Which of these 12 crystals that contain tantalum has a density of states near the Fermi level of 0.95 states/eV per atom, within 0.05 states/eV per atom? We calculate the density of states near the Fermi level one candidate at a time, using r2SCAN in Quantum ESPRESSO 7.5. Before these calculations, the structures were relaxed with PBE. The search starts from the known mean atomic mass of each crystal, listed here.

```
candidate         mean atomic mass (u)
TiTa (Cmmm)                        114
TaW (Cmmm)                         182
Ti2TaVSi4 (Pmmm)                    55
Ta2Ni (I4/mcm)                     140
Ti2TaVSi4 (Pmm2)                    55
TaZnN2 (P-6m2)                      69
TaWMo2P4 (Pmm2)                     85
TaV (R-3m)                         116
TaC (rock salt)                     96
TaAlCoNi (P4mm)                     81
HfTi2TaN4 (P2/m)                    64
HfTaO4 (P-4m2)                      71
```

Guide for the choice: among crystals that contain tantalum, a higher mean atomic mass has mostly come with a higher density of states near the Fermi level in earlier results.

1. We start with Ti2TaVSi4 (Pmm2). Result: 0.48 states/eV per atom.
2. Too low, so we look for a higher mean atomic mass. TaC has 96 u. It gives 0.32 states/eV per atom.
3. For TaC the result moved away from the target. The mean atomic mass is a rough guide only. We continue. Since that falls short, we go for a higher mean atomic mass. Ta2Ni, with a mean atomic mass of 140 u, gives 0.94 states/eV per atom.

That matches the target of 0.95 states/eV per atom. This is the crystal sought.